To find which of 10 cadmium-doped crystals reaches a substitution energy of 2.73 eV within 0.20 eV, the substitution energy is calculated for one candidate after another with PBEsol in Quantum ESPRESSO. The change in volume per atom of each candidate is known from previous calculations:

| candidate | crystal structure | defect | change in volume (%) |
|---|---|---|---|
| Zn3SeS2 | P3m1 | Cd-doped, cell of 36 atoms | 1.45 |
| AlGaInN3 | P3m1 | Cd-doped, cell of 36 atoms | -0.30 |
| Ag5Au | P-3m1 | Cd-doped, cell of 24 atoms | 0.65 |
| TlS | I4/mcm | Cd-doped, cell of 32 atoms | -2.57 |
| GaIn2N3 | P3m1 | Cd-doped, cell of 36 atoms | 1.33 |
| AlGaIn2O6 | P-6m2 | Cd-doped, cell of 30 atoms | 0.64 |
| ScAlGa2N4 | P-42m | Cd-doped, cell of 32 atoms | 2.49 |
| ScAlN2 | P-3m1 | Cd-doped, cell of 48 atoms | 2.08 |
| LaMgNi4 | F-43m | Cd-doped, cell of 24 atoms | 0.46 |
| AlGaMo6 | Pm-3 | Cd-doped, cell of 32 atoms | 1.01 |

Trend from earlier results, limited to cadmium-doped crystals: larger change in volume per atom, mostly higher substitution energy. Candidates are picked accordingly.

The search starts with Cd-doped ScAlGa2N4, which gives 5.19 eV.

Since the value is above the target, a candidate with a smaller change in volume per atom follows: Cd-doped AlGaMo6, at 1.01 %. Result: 2.12 eV.

Joining the last two results by a straight line, the target corresponds to a change in volume per atom near 1.30 %. Next is Cd-doped GaIn2N3, at 1.33 %, giving 2.63 eV.

This is the crystal sought, and the search ends.